Search over 12 crystals with the half-Heusler structure that contain ruthenium. Target density: 7.512 g/cm³ within 0.200 g/cm³. Each candidate is a separate LDA calculation in GPAW. Already available for all candidates: the mean atomic mass.

| candidate | mean atomic mass (u) |
|---|---|
| NbRuBi | 134.3 |
| CoRuSi | 62.7 |
| RuMoSi | 75.0 |
| AlCoRu | 62.3 |
| NbRuAs | 89.6 |
| NbRuP | 75.0 |
| NiRuSi | 62.6 |
| TaRuSb | 134.6 |
| TiRuSb | 90.2 |
| AlCuRu | 63.9 |
| ZrRuSb | 104.7 |
| NbRuSb | 105.2 |

For crystals with the half-Heusler structure that contain ruthenium, earlier results link mean atomic mass and density. A higher mean atomic mass mostly means a higher density. The next candidate is chosen on that basis.

First: NbRuP. Result: 7.884 g/cm³. The result is above the target. AlCuRu has a lower mean atomic mass (63.9 u) and is tried next. It gives 7.408 g/cm³. This crystal fits. The search is complete after two runs.